The goal was to identify which of 10 crystals that contain phosphorus has a mean nearest-neighbour distance of 2.69 Å to within 0.02 Å. For this purpose, the mean nearest-neighbour distance was calculated with r2SCAN+D3(BJ) in VASP, one candidate after another.

As a guide to the search, the table below lists the mean atomic mass of each candidate, which is already known.

| candidate | structure | mean atomic mass (u) |
|---|---|---|
| In4Sb3P | P-43m | 106.94 |
| GeP | R-3m | 51.80 |
| MgGeP2 | R-3m | 39.72 |
| Al2SbP | P4/mmm | 51.67 |
| PI3 | R-3 | 102.92 |
| SiP | R3m | 29.53 |
| GaB3PN3 | Pmm2 | 21.89 |
| In3SbP2 | P3m1 | 88.03 |
| AlSiPS | P3m1 | 29.53 |
| Mg3AsP | Pmm2 | 35.76 |

Earlier results for crystals that contain phosphorus show that those with a higher mean atomic mass mostly also have a larger mean nearest-neighbour distance, and this trend guided the choice among the candidates.

We began with MgGeP2, for which the calculation yields 2.55 Å. The value falls short of the target, and we therefore selected GeP, whose mean atomic mass of 51.80 u is higher. Its calculation gives 2.33 Å. The result for GeP did not follow the expected trend and moved away from the target, a reminder that the mean atomic mass is not all that matters. The search went on from there. As the value lies below the target, the search continued with In3SbP2, which has a higher mean atomic mass of 88.03 u and gives 2.59 Å. A straight line through the last two results puts the target at a mean atomic mass of about 101.96 u. Of those left, PI3 comes nearest (102.92 u), and it gives 2.49 Å. Contrary to the rule of thumb, the result for PI3 moved away from the target, indicating that the mean atomic mass is not the sole factor, and the search continued with the remaining candidates. As the value lies below the target, the search continued with In4Sb3P, which has a higher mean atomic mass of 106.94 u and gives 2.68 Å. This candidate is accordingly the crystal in question, which brought the search to an end.